This section determines the strain along [010] under uniaxial stress required for Al4Ni3Pt (Pm) to reach a volume per atom of 12.788 Å³ within 0.008 Å³. All runs were performed in GPAW 26.7.0 at the PBEsol level. Runs can be carried out at 0, +1, +2 and +3 % and at no other settings.

The first run, at 0 %, gave 12.687 Å³. As the result is too low and stretching a crystal usually gives it more volume, the search was moved accordingly. With +1 %, 12.740 Å³ was obtained.

From a straight line through the last two points, the target is expected at approximately +1.9 %, so the nearest available setting, +2 %, was used next, giving 12.793 Å³. At +2 %, the result of 12.793 Å³ satisfies the target of 12.788 Å³. In total, three runs were needed.